The search concerned Al (fcc): at which share of Al replaced by In would its lattice parameter a be 4.5669 Å, within 0.0300 Å? It was carried out with PBEsol in VASP 6.6.1. Only the settings 0, 25, 75 and 100 % were open to calculation.

Starting at 25 %, the calculation gave 4.2033 Å. The value was too low. Since one run alone did not indicate the direction, a second one followed at 100 %, giving 4.6832 Å.

A linear estimate from the last two runs placed the target near 82 %. The run was made at the nearest available setting, 75 %, and gave 4.5517 Å. The result was therefore close enough to the target of 4.5669 Å, and no further runs were made.